Picking one crystal from crystals that contain ruthenium by its density

This search goes through 12 crystals that contain ruthenium, one at a time, until one shows a density of 5.87 g/cm³ within 0.30 g/cm³. Method: PBEsol in VASP. Known mean atomic mass of each candidate:

<table>
<tr><th>candidate</th><th>mean atomic mass (u)</th></tr>
<tr><td>FeRuBi2O6 (Cm)</td><td>67.1</td></tr>
<tr><td>NbRuGe2 (I-4m2)</td><td>84.8</td></tr>
<tr><td>BaSrRu2O6 (Amm2)</td><td>52.3</td></tr>
<tr><td>RuSi (WC type)</td><td>64.6</td></tr>
<tr><td>KLaTiRuO6 (P4/mmm)</td><td>42.3</td></tr>
<tr><td>PtRu (P-3m1)</td><td>148.1</td></tr>
<tr><td>AlRu4Si3 (Im-3m)</td><td>64.4</td></tr>
<tr><td>Co2Ni3PdRu2 (Pmm2)</td><td>75.3</td></tr>
<tr><td>Cu8Ru (I4/mmm)</td><td>67.7</td></tr>
<tr><td>CoRuSi2 (P4mm)</td><td>54.0</td></tr>
<tr><td>Sr2RuSnO6 (P4/mcc)</td><td>49.1</td></tr>
<tr><td>PtRu7 (Im-3m)</td><td>112.8</td></tr>
</table>

The choice follows earlier results for crystals that contain ruthenium: those with a higher mean atomic mass mostly have a higher density as well.

RuSi is calculated first and gives 8.20 g/cm³.

That is too high, so the next candidate should have a lower mean atomic mass: KLaTiRuO6, with 42.3 u, which gives 5.92 g/cm³.

This is the crystal sought, and the search ends.